The electron affinity of HgSe (zinc blende) was calculated with GPAW at the r2SCAN level for several values of the thickness of a film with (110) faces, until a value of 4.943 eV was reached within 0.040 eV. The search is limited to the values 4.3, 6.5, 8.7 and 10.9 Å, at which calculations can be performed.

The search was started at 8.7 Å, where 4.705 eV was found.
As the result fell short of the target and one run does not indicate the direction, a second calculation was performed at 10.9 Å, yielding 4.922 eV.
The target of 4.943 eV is thus met within the tolerance, and the search was concluded after two runs.